Zr2Nb6C3N5 (P3m1): the biaxial strain in the (0001) plane required for a given density

What biaxial strain in the (0001) plane brings the density of Zr2Nb6C3N5 (P3m1) to 7.23 g/cm³, within 0.03 g/cm³? This was settled by calculations with PBE, using Quantum ESPRESSO 7.5. The settings at which runs are possible are limited to -3, -1.5, 0, +1.5 and +3 %.

The search was started at 0 %, where 7.49 g/cm³ was obtained. It is known that stretching a crystal usually lowers its density. With the current value too high, the search was therefore moved to +3 %, where 7.23 g/cm³ was found. This lies within the tolerance, and the search was stopped after two runs.